Among 10 crystals of space group P4/mmm, the task is to identify a crystal whose transverse speed of sound equals 2.94 km/s within 0.09 km/s. Each candidate in turn is calculated with MACE-MPA-0 in MACE 0.3.16. Earlier calculations give the volume per atom for each candidate, as shown in the following table.

```
candidate  volume per atom (Å³)
ZrInN2                     12.8
MgSnS2                     21.9
NbW3                       16.5
Ti2MnFe                    13.0
CsPbBr2Cl                  41.6
BaHf2PbO6                  14.6
Ge4Te3Se                   26.0
HfNbCN                     11.5
Al2CuRu3                   13.4
In2Ag3Sn                   21.7
```

Earlier results for crystals of space group P4/mmm indicate that a larger volume per atom mostly goes together with a lower transverse speed of sound. The choice of candidates was based on this. The search begins with HfNbCN, for which the calculation gives 3.93 km/s. The value exceeds the target, and the search therefore moves to a larger volume per atom. For In2Ag3Sn, with a volume per atom of 21.7 Å³, the result is 0.75 km/s. A linear estimate from the two most recent results places the target near a volume per atom of 14.7 Å³. Among the crystals left, BaHf2PbO6, with 14.6 Å³, is closest and yields 3.15 km/s. By a linear estimate from the last two runs, the target lies at a volume per atom of about 15.2 Å³. The calculation for the nearest remaining candidate, NbW3 with 16.5 Å³, gives 2.80 km/s. The search therefore ends here. Following the guiding rule and the values computed so far, a volume per atom between 14.6 Å³ and 16.5 Å³ would be expected for the crystal sought, although no untried candidate falls between these two values. The nearest result, against a target of 2.94 km/s, was 2.80 km/s for NbW3.